Searching among crystals of space group R-3m for a crystal with a chosen mean nearest-neighbour distance

This search looks among 16 crystals of space group R-3m for a mean nearest-neighbour distance of 2.921 Å within 0.040 Å. Each candidate is calculated in turn with PBEsol in VASP. The table gives the known mean atomic mass of every candidate.

| candidate | mean atomic mass (u) |
|---|---|
| GaAl3N4 | 25.84 |
| Al2PtIr | 110.32 |
| NiAgO2 | 49.64 |
| CoCu4 | 62.62 |
| BaPb3Se2S2 | 122.62 |
| TiB12C2 | 13.44 |
| Zr2TaB6 | 47.58 |
| Ba2Al2HgO6 | 56.84 |
| Zr2Ta3C5 | 78.54 |
| CrTlS2 | 80.12 |
| BaNiSe2 | 88.49 |
| Ti3Ni3O8 | 31.98 |
| Sn5Te3Se2 | 113.43 |
| VCdBi2 | 145.33 |
| HfTi2Nb2N5 | 53.01 |
| Fe2TeO | 63.82 |

For crystals of space group R-3m, earlier results indicate that mean nearest-neighbour distance is mostly larger where mean atomic mass is higher. The search uses this to pick candidates. Starting with BaNiSe2, the calculation gives 2.757 Å. The value lies below the target. A candidate with a higher mean atomic mass is needed. Al2PtIr, at 110.32 u, gives 2.586 Å. The result for Al2PtIr moved away from the target, against the rule of thumb, so mean atomic mass is not all that counts. The search goes on. Since the result is too low, VCdBi2 is chosen next for its higher mean atomic mass of 145.33 u, and it gives 2.909 Å. Being within the tolerance, this crystal concludes the search.